### Screening crystals that contain gallium by effective electron mass

Aim: among 11 crystals that contain gallium, find one with an effective electron mass of 0.164 mₑ, within 0.010 mₑ. Candidates are calculated one by one with SCAN in GPAW.

Earlier calculations give the minimum direct gap of each candidate, as listed below.

| candidate | structure | minimum direct gap (eV) |
|---|---|---|
| GaBAsP | Pmm2 | 0.7 |
| LuGaO3 | Cm | 3.0 |
| Al2GaInSb4 | Cm | 0.5 |
| NaGaS2 | I-42d | 3.2 |
| GaBP2 | P3m1 | 1.3 |
| Al2Ga2SbAs3 | P-4m2 | 1.1 |
| LiGaS2 | R-3m | 2.0 |
| AlGa4As5 | I-4 | 1.1 |
| GaAlN2 | P3m1 | 3.3 |
| AlGa2InAs4 | P-4m2 | 0.7 |
| NbGaPt | half-Heusler | 0.9 |

In earlier results for crystals that contain gallium, the effective electron mass was mostly larger where the minimum direct gap was larger. This rule, limited to crystals that contain gallium, informs the selection.

First candidate: GaBP2. It gives 0.317 mₑ.

That is too high, so next comes a crystal with a smaller minimum direct gap: Al2GaInSb4, at 0.5 eV. It gives 0.053 mₑ.

A straight line through the last two results puts the target at a minimum direct gap of about 0.8 eV. Of those left, NbGaPt comes nearest (0.9 eV) and gives 0.171 mₑ.

The answer is NbGaPt, at 0.171 mₑ. Three runs were needed.